This search goes through 9 crystals of space group I4_1/a to find one with a Young's modulus of 99.16 GPa, within 6.00 GPa. The Young's modulus is calculated with PBEsol in VASP, one candidate at a time. The table below collects the mean nearest-neighbour distance for all candidates, known from earlier calculations.

| candidate | mean nearest-neighbour distance (Å) |
|---|---|
| SrWS4 | 2.3373 |
| RbTcO4 | 1.9118 |
| AgReO4 | 1.8735 |
| CaTeO4 | 1.9405 |
| ZrGeO4 | 1.8398 |
| YAsO4 | 1.8198 |
| CaSeO4 | 1.7943 |
| BaTeO4 | 1.9868 |
| CaMoO4 | 1.8874 |

Since earlier results for crystals of space group I4_1/a show that a larger mean nearest-neighbour distance mostly comes with a lower Young's modulus, the mean nearest-neighbour distance gives us a hint about where to look. To start, we calculate RbTcO4 and obtain 24.55 GPa. This is too low, so a crystal with a smaller mean nearest-neighbour distance is taken next: CaSeO4, with 1.7943 Å. It gives 105.69 GPa. Using a straight line through the two latest results, the estimate is a mean nearest-neighbour distance of about 1.8038 Å. Of the candidates left, YAsO4 (1.8198 Å) is closest, and its result is 189.78 GPa. Here YAsO4 breaks the rule of thumb, since its result lies further from the target. This shows that mean nearest-neighbour distance is not everything, so we keep searching. Because the result is too high, we choose CaMoO4, whose mean nearest-neighbour distance of 1.8874 Å is larger. Its result is 95.44 GPa. That value is close enough to the target of 99.16 GPa, and this crystal is the one the search was after. It took four runs.